Task: among 15 crystals of two elements, find one with a density of 15.23 g/cm³, within 0.50 g/cm³. I compute one candidate at a time, using PW91 in VASP.

The mean atomic mass is known in advance for all candidates:

```
candidate    structure  mean atomic mass (u)
TaP             I4_1md                105.96
CdO          rock salt                 64.20
KI           rock salt                 83.00
HgS        zinc blende                116.33
InAs       zinc blende                 94.87
TiPt         CsCl type                121.47
VS2          CdI2 type                 38.35
ScF3         ReO3 type                 25.49
GaSb       zinc blende                 95.74
CaNi2      cubic Laves                 52.49
InPd         CsCl type                110.62
TaN          NiAs type                 97.48
Au2Pb      cubic Laves                200.38
LiPd           WC type                 56.68
MoTe2         P6_3/mmc                117.05
```

For crystals of two elements, I know from earlier results that the density is mostly higher when the mean atomic mass is higher. I pick candidates accordingly. I begin with InPd and get a density of 10.14 g/cm³. Too low a result was obtained, and the next candidate, Au2Pb, was picked for its higher mean atomic mass of 200.38 u. Its result is 14.89 g/cm³. This crystal fits, which ends the search.